**Search among crystals that contain nickel for a given density**

Among 14 crystals that contain nickel, the search looks for a density of 5.3 g/cm³, within 0.3 g/cm³. Each candidate is calculated in turn with PBEsol in the unnamed code. The candidates and their known mean atomic masses:

| candidate | structure | mean atomic mass (u) |
|---|---|---|
| Nb2NiO6 | P-1 | 37.8 |
| Ni3PtSi8 | Cmmm | 49.7 |
| Ni3Au3Sn2 | R-3m | 125.6 |
| Fe3CoNi8 | Pmmm | 58.0 |
| NiPdO2 | R-3m | 49.3 |
| Mg2Ni3B | R-3m | 39.2 |
| MnNi2Pd | Pmmm | 69.7 |
| Cd2Co3Ni3N2 | Pmmm | 60.6 |
| MgNi2Sn | Heusler | 65.1 |
| SrTiNiAs2 | I-4m2 | 68.8 |
| Ni4Pd3Pt4Si5 | Pm | 92.2 |
| FeCoNi4Pt3 | Cm | 103.9 |
| Fe3Co10Ni | P3m1 | 58.3 |
| NiIrSi2 | Pmc2_1 | 76.8 |

The choice is guided by earlier results for crystals that contain nickel: where the mean atomic mass is higher, the density is mostly higher as well. For SrTiNiAs2, the first candidate, the result is 5.8 g/cm³. Above the target. A lower mean atomic mass is tried with MgNi2Sn (65.1 u), which gives 7.6 g/cm³. This runs against the rule of thumb: MgNi2Sn lands further from the target. Mean atomic mass is not the only factor. Since the result exceeds the target, the next candidate is chosen with a lower mean atomic mass. This is Mg2Ni3B, with a mean atomic mass of 39.2 u, and its calculation yields 5.7 g/cm³. The result exceeds the target, so the search moves to a lower mean atomic mass: Nb2NiO6 (37.8 u) yields 5.2 g/cm³. The match to 5.3 g/cm³ identifies this crystal as the one sought. Four runs were made in all.